**Finding the biaxial strain in the (100) plane that gives AuSn4 (Ccce) a set density**

Goal: a density of 8.393 g/cm³ ± 0.010 g/cm³ for AuSn4 (Ccce), by varying the biaxial strain in the (100) plane. Calculations: PBE, CP2K. The calculations can be run at -3.6, -2.4, -1.2 and 0 % and at no other setting.

A first run at 0 % yields 8.303 g/cm³. The current value is too low. As stretching a crystal usually lowers its density, −1.2 % is the setting to try next. It gives 8.397 g/cm³. This is within the tolerance of the target, so the search ends.